**The band gap of AlInO3 (R32) as a function of strain along [1-100] under uniaxial stress**

We searched for the strain along [1-100] under uniaxial stress that brought the band gap of AlInO3 (R32) to 4.16 eV, to within 0.01 eV, using HSE06@PBE calculations in GPAW 26.7.0. All crystal structures had been relaxed beforehand using PBEsol. Only a fixed set of settings was available for the simulations: 0, +0.75, +1.5 and +2.25 %.

The search began at +0.75 %, which gave 4.12 eV. Too low, and with only one point the direction was unknown. A second run at +1.5 % gave 4.07 eV. The last two runs, joined by a straight line, pointed to roughly +0.15 %. At 0 %, the closest setting on offer, the result was 4.17 eV. That was close enough to 4.16 eV, and the search ended after three runs.